### Search over strain along [111] under uniaxial stress for a wanted volume per atom of InP (zinc blende)

It was to be found at which strain along [111] under uniaxial stress the volume per atom of InP (zinc blende) comes to 25.279 Å³, within 0.010 Å³. For this, calculations were run with PBE+D3(BJ) in GPAW 26.7.0. No runs can be made at settings other than -1.5, -1, -0.5 and 0 %.

The search was started at 0 %, where 25.480 Å³ was obtained. It is known that stretching a crystal usually gives it more volume. With the current value too high, the search was therefore moved to -1 %, where 25.345 Å³ was found. By a linear estimate through the last two runs, about -1.49 % would be needed. At -1.5 %, the nearest setting available, 25.278 Å³ was obtained. The target of 25.279 Å³ is met within the tolerance, so no further runs were needed.